## Finding a crystal with a given maximum zone-centre phonon frequency without LO shift among crystals of space group P3m1

Task: among 9 crystals of space group P3m1, find one with a maximum zone-centre phonon frequency without LO shift of 216.43 cm⁻¹, within 20.00 cm⁻¹. Each candidate is calculated in turn with PET-MAD-S 1.6 in UPET 0.3.1.

Earlier calculations give the bulk modulus of each candidate. The table lists them.

| candidate | bulk modulus (GPa) |
|---|---|
| Ga3In2AuSb6 | 48.09 |
| In2CS | 71.49 |
| MgCd7Se2S6 | 57.19 |
| LaAlInN3 | 162.21 |
| TaV2CN2 | 290.59 |
| GaIn5P6 | 66.70 |
| ScGa5N6 | 176.51 |
| AgIrRuMo | 207.88 |
| ZrHf3Nb2N6 | 224.56 |

We choose by bulk modulus. For crystals of space group P3m1, a higher bulk modulus has mostly gone with a higher maximum zone-centre phonon frequency without LO shift. We begin with ScGa5N6 and get 738.25 cm⁻¹. This is too high, so we need a lower bulk modulus. Ga3In2AuSb6 has 48.09 GPa. Its result is 215.41 cm⁻¹. So this is the crystal we wanted. It meets 216.43 cm⁻¹.